This search looks for the strain along [001] under uniaxial stress at which the band gap of SiGe5N8 (Pm) equals 3.05 eV, with a tolerance of 0.01 eV. The calculations are done with r2SCAN in VASP. The accessible settings are limited to -0.75, 0, +0.75 and +1.5 %.

At +0.75 %, the starting point, the result is 2.97 eV. A second point is needed, as the first is too low and says nothing about the trend. At −0.75 % the value is 3.05 eV. With the target at 3.05 eV, the result falls within the tolerance. The search therefore stops.